The question is which thickness of a hydrogen-capped film with (11-20) faces gives SiC (wurtzite) a band gap of 3.5 eV, within 0.1 eV. Runs at several settings with PBEsol in GPAW answer it. For reference, the available settings are 4.6, 6.2, 7.7 and 9.2 Å, and no others.

We begin at 6.2 Å, which gives 3.3 eV.

Since the result is too low and the direction is not yet known, the next run is at 4.6 Å. It yields 3.5 eV. The result meets the target within the tolerance, which ends the search after two runs.